The task is to find the biaxial strain in the (0001) plane at which the volume per atom of K2CaC2O6 (R-3m) reaches 14.307 Å³, within 0.010 Å³. We answer this with PBE calculations in VASP. The available settings are -1.5, -1, -0.5 and 0 %. Calculations at any other setting cannot be requested.

The first run, at 0 %, gives 14.448 Å³. So far the result is too high, and stretching a crystal usually gives it more volume. The search therefore moves to -1 %, on the side that corrects this, and obtains 14.306 Å³. That is close enough to 14.307 Å³ to fall within the tolerance, and the search stops after two runs.